Searching among crystals with the zinc-blende structure for a prescribed longitudinal speed of sound

We search 10 crystals with the zinc-blende structure for one with a longitudinal speed of sound of 5.5 km/s to within 0.1 km/s, computing each candidate in turn with optB88-vdW in CP2K. Earlier calculations give the mean nearest-neighbour distance of each candidate:

```
candidate  mean nearest-neighbour distance (Å)
ZnS                                     2.3625
CdSe                                    2.6906
BP                                      1.9727
TaC                                     2.0879
AlSb                                    2.7008
GaAs                                    2.5018
TiC                                     2.0474
SiGe                                    2.4330
GaP                                     2.3915
GaN                                     1.9775
```

Earlier results for crystals with the zinc-blende structure show that a larger mean nearest-neighbour distance mostly goes with a lower longitudinal speed of sound, which guides the choice of candidates.

Starting with GaN, we obtain a longitudinal speed of sound of 7.2 km/s. The result exceeds the target. We turn to TaC, whose mean nearest-neighbour distance is larger at 2.0879 Å, and obtain 5.5 km/s. This crystal meets the target of 5.5 km/s within the tolerance, so the search stops here.